Among 12 crystals of three elements, the one with a density of 5.16 g/cm³, within 0.20 g/cm³, is sought. The density is calculated with PBEsol in VASP for one candidate at a time.

For all candidates, the mean atomic mass is available in advance, as listed below.

```
candidate     structure  mean atomic mass (u)
HfCdO3               Cm                    68
AlAuO2             P3m1                    64
La2AsP           P4/mmm                    96
VGaCo2           P4/mmm                    60
GePbC2            P-4m2                    76
ZrNiP2           P4/nmm                    53
Co3NiSi8         I4/mmm                    38
V3Ni8Mo            C2/m                    60
LiTbIn     half-Heusler                    94
Mg4Zn3O7           C2/m                    29
MgAgP      half-Heusler                    54
NbPS               Immm                    52
```

Among crystals of three elements, earlier results show that the density is mostly higher where the mean atomic mass is higher. The candidates are chosen with this in mind.

The first candidate is VGaCo2, for which a density of 8.60 g/cm³ is obtained. This result is above the target, so a crystal with a lower mean atomic mass is taken next: Mg4Zn3O7, whose mean atomic mass is 29 u. It gives 5.05 g/cm³. This is within the tolerance around the target of 5.16 g/cm³, so this crystal is the one sought. The search is ended after two runs.